For HfTaC2 (P4/mmm), we search for the pressure that brings the volume per atom to 10.781 Å³, within 0.040 Å³. Each run uses PET-OMAD-S in UPET 0.3.1. Only the settings 0, 5, 10, 15 and 20 GPa are available for a run, and the search stays within them.

A first run at 0 GPa returns 11.500 Å³.

At this point the value is too high. The next run uses 10 GPa, because pressure lowers the volume per atom, and it gives 11.109 Å³.

From a straight line through the last two points, the target lies at about 18.4 GPa. The nearest setting, 20 GPa, gives 10.786 Å³.

This lies within the tolerance, so the search stops after three runs.